We look for the crystal among 12 crystals with the rock-salt structure whose elastic constant C44 is 17.4 GPa, within 3.0 GPa, and calculate the elastic constant C44 of one candidate at a time with PET-OMAD-S in UPET 0.3.1.

The following table reports the mean nearest-neighbour distance of each candidate as known from earlier calculations.

| candidate | mean nearest-neighbour distance (Å) |
|---|---|
| HfAs | 2.679 |
| TlI | 3.436 |
| SiSn | 2.787 |
| HfB | 2.397 |
| SnTe | 3.140 |
| AgCl | 2.723 |
| InTe | 3.074 |
| ScBi | 2.968 |
| BN | 1.741 |
| CaSe | 2.934 |
| SnP | 2.755 |
| YSb | 3.057 |

The search draws on a trend among crystals with the rock-salt structure: in earlier results, those with a larger mean nearest-neighbour distance mostly show a lower elastic constant C44.

The first candidate is CaSe, and its elastic constant C44 is 24.8 GPa. Since the value is too high, the search moves to YSb, whose mean nearest-neighbour distance is larger at 3.057 Å. Its result is 21.7 GPa. A straight line through the last two results puts the target at a mean nearest-neighbour distance of about 3.228 Å. Of the candidates left, SnTe comes nearest with 3.140 Å, and it gives 9.2 GPa. The value lies below the target, and InTe, with a smaller mean nearest-neighbour distance of 3.074 Å, comes next. The calculation yields 13.4 GPa. After four runs, the search ends without a match. The results so far and the guiding rule place the wanted crystal at a mean nearest-neighbour distance between 3.057 Å and 3.074 Å, yet none of the untried candidates falls in that range. The closest result belongs to InTe, at 13.4 GPa.